Which of these 11 crystals of three elements reaches a minimum direct gap of 2.3 eV, within 0.1 eV? Candidates are calculated singly with WC in FLEUR MaX-R8.1. Structures: relaxed with HSE06 before the calculations reported here.

The mean atomic mass of each candidate is already known:

| candidate | mean atomic mass (u) |
|---|---|
| CaTiO3 (I4/mcm) | 27.2 |
| MgCdTe2 (P-4m2) | 98.0 |
| MgGeP2 (I-42d) | 39.7 |
| SiSn6O8 (F-43m) | 57.9 |
| SnPb5Te6 (C2/m) | 160.0 |
| InAgO2 (R-3m) | 63.7 |
| AlCuS2 (P6_3/mmc) | 38.7 |
| Ru4Si3Ge (R3) | 70.1 |
| CaCu2S2 (P-3m1) | 46.3 |
| Al2HgTe4 (P-42m) | 109.3 |
| Mg4Te3S (Cm) | 64.0 |

Guide: in earlier results for crystals of three elements, the minimum direct gap is mostly smaller where the mean atomic mass is higher.

1. The first candidate is InAgO2, with a minimum direct gap of 1.0 eV.
2. Too low, so the next pick has a lower mean atomic mass: CaTiO3, 27.2 u, giving 2.3 eV.

This is the one looked for. It agrees with 2.3 eV within the tolerance.